## Pressure as a means of setting the lattice parameter c of Mg3Zn2Cd3S8 (C2/m)

We seek the pressure at which the lattice parameter c of Mg3Zn2Cd3S8 (C2/m) equals 6.35 Å to within 0.01 Å. The calculations use vdW-DF-cx as implemented in SIESTA. Runs are limited to 0, 1.5, 3, 4.5 and 6 GPa, and no intermediate settings are available.

We begin at 6 GPa, which gives 6.30 Å.

Physically, pressure usually shortens the lattice parameters. As the value so far is too low, the next run was made with 3 GPa, which yields 6.35 Å.

With this, the target of 6.35 Å is met within the tolerance, and the search stops here.